The task is to find, among 9 crystals of space group Pm, one with a band gap of 0.8 eV, within 0.1 eV. Candidates are calculated one by one with PBE in CP2K. The crystal structures were relaxed beforehand with PBEsol. Already known for all candidates is the mean atomic mass, listed here:

| candidate | mean atomic mass (u) |
|---|---|
| AlGaIn2O6 | 42.2 |
| TiCo4Ni3Si4 | 47.7 |
| ScInN2 | 46.9 |
| Ni4Pt4Ge3Sn5 | 114.2 |
| Zn3Pd3GeSn | 88.3 |
| Ni2Pt2SiGe3 | 94.2 |
| Ga3AlAs4 | 67.0 |
| Fe2SeS3 | 47.8 |
| MgCd3Sn2O8 | 51.9 |

We rely on a trend seen in crystals of space group Pm. There, the band gap is mostly smaller when the mean atomic mass is higher. The trend applies only to crystals of space group Pm.

1. Ni4Pt4Ge3Sn5 is calculated first and gives 0.0 eV.
2. Below target. We move to a lower mean atomic mass and calculate Zn3Pd3GeSn, at 88.3 u. This gives 0.0 eV.
3. Since the result is too low, the next choice is MgCd3Sn2O8, with a lower mean atomic mass of 51.9 u. The calculation gives 1.0 eV.
4. A straight line through the last two results puts the target at a mean atomic mass of about 59.2 u. Of the remaining candidates, Ga3AlAs4 comes nearest, at 67.0 u. It gives 0.7 eV.

Its result meets the target of 0.8 eV. This crystal is the answer.